At what biaxial strain in the (0001) plane does the volume per atom of HfMn6Sn6 (P6/mmm) reach 17.60 Å³, within 0.04 Å³? We answer this with PBE calculations in VASP. Keep the available settings in mind. They are -1.5, -0.75, 0, +0.75 and +1.5 %, and nothing in between.

We start at 0 %. The result is 17.37 Å³. The last value was too low. Since stretching a crystal usually gives it more volume, the right move is toward +1.5 %. The result there is 17.79 Å³.

Using a straight line through the last two runs, we expect the target near +0.82 %. The closest setting is +0.75 %, and it gives 17.58 Å³. The search ends here, after three runs, since this result meets the target within the tolerance.

Below is a list of every run just described, kept in the order they were carried out.

| strain (%) | volume per atom (Å³) |
|---|---|
| 0 | 17.37 |
| 1.5 | 17.79 |
| 0.75 | 17.58 |